How I picked one of the crystals that contain rhodium for its density

To find which of 12 crystals that contain rhodium reaches a density of 6.456 g/cm³ (within 0.200 g/cm³), I ran PET-MAD-S 1.6 in UPET on one candidate after another. I started from the mean atomic mass, which is known for all candidates:

```
candidate,mean atomic mass (u)
Al2CuRh (P3m1),55.10
LaRh2B2C (I4/mmm),63.06
RhGe (Pnma),87.77
Al2Rh (P4/mmm),52.29
Rh2IrSn (I4/mmm),129.19
RhPb (P6/mmm),155.06
Rh3Ru7 (P3m1),101.62
CuRh3 (Cu3Au type),93.07
RhBi (NiAs type),155.94
Zr2Rh (I4/mcm),95.12
NaLuRhSb (P4_222),105.66
RhSn (P2_13),110.81
```

Earlier results for crystals that contain rhodium suggest that the density is mostly higher when the mean atomic mass is higher. That guided my choice. I started with Al2Rh, which gives 5.231 g/cm³. That is too low. The next candidate has a higher mean atomic mass. It is LaRh2B2C, at 63.06 u, and it gives 8.153 g/cm³. Fitting a straight line to the last two results, the target should be at a mean atomic mass of roughly 56.81 u. The closest remaining candidate is Al2CuRh (55.10 u), which gives 6.553 g/cm³. So this crystal is the answer, after three runs.